## Finding the strain along [1-100] under uniaxial stress at which ZrN (NiAs type) reaches a given volume per atom

The target is a volume per atom of 12.18 Å³ for ZrN (NiAs type), with a tolerance of 0.01 Å³. The setting to be varied is the strain along [1-100] under uniaxial stress. All runs use SevenNet-l3i5 in SevenNet. The choice of setting is limited. A run can be made at -3, -2, -1 and 0 % only.

The search starts at 0 %, which gives 12.29 Å³. The current value is too high. We recall that stretching a crystal usually gives it more volume. This points to -1 % as the next setting, and the calculation gives 12.23 Å³. On a linear estimate, the target lies at about -1.8 %. The nearest setting we can use is -2 %. There the value is 12.18 Å³. This lies within the tolerance of the target, so the search ends.

The table below lists all runs described above, in the order in which they were made.

```
strain (%)  volume per atom (Å³)
0                          12.29
-1                         12.23
-2                         12.18
```